Among 12 crystals that contain aluminium, one is sought whose volume per atom equals 15.7 Å³, to within 0.3 Å³. Candidates are calculated one after another with PBE+U, using VASP. The table below gives the mean atomic mass, known in advance, for every candidate.

| candidate | structure | mean atomic mass (u) |
|---|---|---|
| KCrAlO4 | Imm2 | 26.01 |
| Gd3Al8Rh3 | Immm | 71.17 |
| Gd6Al4Ag12Pt | Im-3m | 110.48 |
| V4AlInO8 | C2/m | 33.83 |
| Na2Cr2Al2O7 | Cc | 24.30 |
| EuAl4Fe4Pt4 | I4/mmm | 97.20 |
| Gd3Al2Co6 | Im-3m | 79.94 |
| CsMnAlF6 | Imma | 36.54 |
| Gd2Al9RhIr2 | Cmcm | 74.62 |
| CaAl2Fe2O7 | R-3c | 26.48 |
| Cr2Al4O9 | Pbam | 23.73 |
| NaMnAlF6 | P321 | 24.32 |

For crystals that contain aluminium, the mean atomic mass and the volume per atom have been found to rise together in most cases, which informs the selection of the next candidate.

The first candidate is Na2Cr2Al2O7, and its volume per atom comes out at 13.8 Å³. The value lies below the target. The next candidate is therefore CsMnAlF6, with a higher mean atomic mass of 36.54 u, and its calculation yields 15.9 Å³. With this value the search is complete, as this crystal meets the requirement.